# Minimum direct gap of ZrSnS4 (single layer) as a function of biaxial strain in its plane

This section determines the biaxial strain in its plane for which the minimum direct gap of ZrSnS4 (single layer) is 1.72 eV within 0.01 eV. All runs use HSE06@PBE in GPAW 26.7.0. Before the calculations, the structures were relaxed using PBE. Runs are available at -1, -0.5, 0, +0.5 and +1 % and at no intermediate or further settings.

At 0 %, the first calculation gives 1.77 eV. This is too high. Since one run does not show which direction to go, a second run is made at +0.5 %. It gives 1.75 eV. A linear estimate based on the last two runs gives +1.25 %. This is rounded to the nearest available setting, +1 %, which gives 1.72 eV. The result is within the tolerance, which ends the search. In total, three runs were needed.